A search over the biaxial strain in the (0001) plane for a given volume per atom of TiS (NiAs type)

We wanted to find the biaxial strain in the (0001) plane at which the volume per atom of TiS (NiAs type) came to 14.38 Å³, within 0.02 Å³, and answered this with LDA calculations in VASP. The available settings were 0, +0.75, +1.5 and +2.25 %, and no calculations were made between or beyond them.

The first run, at 0 %, gave 13.98 Å³. At this stage the value was too low. It is known that stretching a crystal usually gives it more volume. The search therefore continued with +1.5 %, and the result was 14.25 Å³. A straight line through the last two runs reached the target at about +2.22 %. The nearest available setting was +2.25 %, which gave 14.39 Å³. With the result inside the tolerance around the target of 14.38 Å³, the search finished after three runs.